# Search over pressure for a target density of NbVO4 (Cmmm)

The question was at which pressure the density of NbVO4 (Cmmm) reached 5.684 g/cm³, within 0.020 g/cm³. I answered it with calculations using PBEsol in VASP 6.6.1. The calculations could only be run at 0, 4, 8 and 16 GPa.

At 0 GPa, the first result was 5.341 g/cm³. The result so far was too low, and pressure raises the density. That pointed to 4 GPa as the next setting, which gave 5.432 g/cm³.

The last two runs, joined by a straight line, pointed to about 15.1 GPa. The closest setting I could use was 16 GPa, and it gave 5.674 g/cm³. That was within the tolerance of the target, so the search stopped there.